This section searches 11 crystals of the Cu3Au type for a Debye temperature of 225.5 K, with a tolerance of 20.0 K. The Debye temperature of each candidate is computed in turn with UPET at the PET-OMat-S level. The table below lists the mean nearest-neighbour distance of each candidate, taken from earlier calculations.

```
candidate,mean nearest-neighbour distance (Å)
ThBi3,3.519
CuAg3,2.850
Co3Mo,2.532
TiPt3,2.790
VRh3,2.687
ZnAu3,2.896
FeRu3,2.643
MgAu3,2.930
NiRu3,2.648
Cu3Ag,2.660
Ag3Pt,2.888
```

For crystals of the Cu3Au type, earlier results indicate that the Debye temperature is mostly lower when the mean nearest-neighbour distance is larger. This rule guided the next choice. For the first candidate, FeRu3, the result is 526.3 K. Too high a value calls for a larger mean nearest-neighbour distance. The next candidate, MgAu3 with 2.930 Å, gives 151.1 K. From the last two results, a linear estimate gives roughly 2.873 Å for the mean nearest-neighbour distance. The candidate left that comes nearest is Ag3Pt (2.888 Å). It gives 219.6 K. This is the crystal being searched for, and the search ends after three runs.